Finding the biaxial strain in the (010) plane that gives BaMo2Se2O11 (Cmc2_1) a target effective electron mass

The goal is the biaxial strain in the (010) plane that brings the effective electron mass of BaMo2Se2O11 (Cmc2_1) to 2.115 mₑ, within 0.006 mₑ. We calculate with PBEsol in VASP 6.6.1. For this question, the data set offers runs at 0, +0.75, +1.5 and +2.25 % and nowhere else.

The search begins at 0 %, which gives 2.052 mₑ.

The search opens at the extreme setting, and the result falls short of the target. Settings on one side are all that is left, and the next run, at +1.5 %, yields 2.115 mₑ. This value falls within the tolerance of the target, so the search ends here after two runs.